The task is to find, among 9 crystals of three elements, a crystal whose volume per atom is 14.0 Å³. A deviation of 0.3 Å³ is allowed. The calculations use PET-OMat-S+D3(BJ) in UPET 0.3.1, one crystal after another. The mean atomic mass of each candidate is already known. It is listed below.

```
candidate  structure  mean atomic mass (u)
WMoS4            R3m                 68.01
ZrPtSi          Pnma                104.80
Ge5SnN8         R-3m                 42.42
RbAlF4        P4/mbm                 31.41
TlCuSe2        I-42d                106.47
ZrSn2S6         C2/m                 57.89
ZrHfS4          C2/m                 66.33
Zn2CdS3         Imm2                 56.56
SiSeS           P2/m                 46.37
```

For crystals of three elements, earlier results link the two properties: a higher mean atomic mass mostly comes with a larger volume per atom. This tells us which candidate to try.

The first candidate is Zn2CdS3. Its volume per atom comes out as 21.2 Å³.

This is too high. So we pick a crystal with a lower mean atomic mass: RbAlF4, with 31.41 u. It gives 14.1 Å³.

The search ends here, since this crystal is the one we looked for.